# Searching films with (0001) faces for a wanted surface energy

Among 13 films with (0001) faces, the task is to find one with a surface energy of 0.68 J/m², within 0.08 J/m². Candidates were run with PBE in GPAW, one by one.

For reference, here is the mean nearest-neighbour distance of every candidate, taken from previous calculations.

| candidate | crystal structure | film | mean nearest-neighbour distance (Å) |
|---|---|---|---|
| LiIn2(0001) | CdI2 type | 21.7 Å | 3.028 |
| LiAg2(0001) | P-3m1 | 6.9 Å | 2.737 |
| Mg3Au(0001) | P6_3/mmc | 4.3 Å | 2.769 |
| Na3P(0001) | P6_3/mmc | 17.7 Å | 2.899 |
| In3Cd(0001) | P6_3/mmc | 5.4 Å | 3.293 |
| MgO(0001) | P6_3/mmc | 12.7 Å | 2.034 |
| Te(0001) | P3_221 | 4.0 Å | 2.602 |
| Re(0001) | P6_3/mmc | 6.7 Å | 2.697 |
| Al3Pt2(0001) | P-3m1 | 15.7 Å | 2.555 |
| MgSiO3(0001) | R-3 | 9.1 Å | 1.829 |
| FeCo2(0001) | P-3m1 | 18.5 Å | 2.495 |
| SiO2(0001) | P3_121 | 7.4 Å | 1.601 |
| Ag(0001) | P6_3/mmc | 16.9 Å | 2.917 |

The choice is guided by earlier results for films with (0001) faces. In these, crystals with a larger mean nearest-neighbour distance mostly have a lower surface energy.

Starting with LiIn2(0001), the calculated surface energy is 0.56 J/m². Too low, so we looked for a smaller mean nearest-neighbour distance. The choice is Ag(0001), whose mean nearest-neighbour distance is 2.917 Å, and the result is 0.72 J/m². The search is finished: this is the crystal that was sought, found after two runs.